Finding the strain along [0001] under uniaxial stress that gives Mg2Zn3O5 (R3m) its target mean nearest-neighbour distance

The question for Mg2Zn3O5 (R3m) is at which strain along [0001] under uniaxial stress its mean nearest-neighbour distance reaches 1.958 Å, within 0.001 Å. We are answering it with PBEsol+D3 calculations in SIESTA. We can carry out the calculations at -3, -2, -1 and 0 %, and at no other settings.

At 0 %, the starting point, the result is 1.966 Å. So far the result is too high. Since stretching a crystal usually moves its atoms apart, we moved to -2 % next, and that gave 1.960 Å. A linear estimate from the last two runs points to about -2.7 %. The nearest available setting is -3 %, and it gives 1.958 Å. At -3 % we get 1.958 Å, close enough to 1.958 Å, and the search ends after three runs.